We search 10 crystals that contain hydrogen for a band gap of 7.555 eV, within 0.090 eV, with one evGW0@r2SCAN calculation in VASP 6.6.1 per candidate. Structural relaxation was carried out beforehand with PBEsol. The known mean atomic mass of the candidates is as follows:

```
candidate    structure  mean atomic mass (u)
Na2ScH4ClO4     P4/nmm                 16.20
KHS             Pmc2_1                 24.06
K3NaH4S4            P1                 22.71
NaHS            Pmc2_1                 18.69
KNa3H4S4            P1                 20.03
Na2BH4ClO4      P4/nmm                 13.36
Na2AlH4ClO4     P4/nmm                 14.70
Na2GaH4ClO4     P4/nmm                 18.27
LiHS            Pmc2_1                 13.34
AgHS            Pmc2_1                 46.98
```

Since earlier results for crystals that contain hydrogen show that a higher mean atomic mass mostly goes with a smaller band gap, the choice follows this trend.

The first candidate, KHS, gives 6.144 eV. Being too low, the result calls for a lower mean atomic mass. Na2ScH4ClO4, with 16.20 u, gives 7.596 eV. The search therefore ends here, with this crystal as the one sought.